### Which pressure gives Pt2Si (I4/mmm) the required volume per atom

PBE calculations in Quantum ESPRESSO 7.5 locate the pressure that gives Pt2Si (I4/mmm) a volume per atom of 15.56 Å³, within 0.03 Å³. The setup permits calculations at 0, 2.5, 5 and 10 GPa and at no other settings.

Starting at 0 GPa, the result is 15.75 Å³. The current result is too high, and pressure lowers the volume per atom. The search therefore tries 2.5 GPa next and obtains 15.57 Å³. This lies within the tolerance around the target of 15.56 Å³, so the search stops after two runs.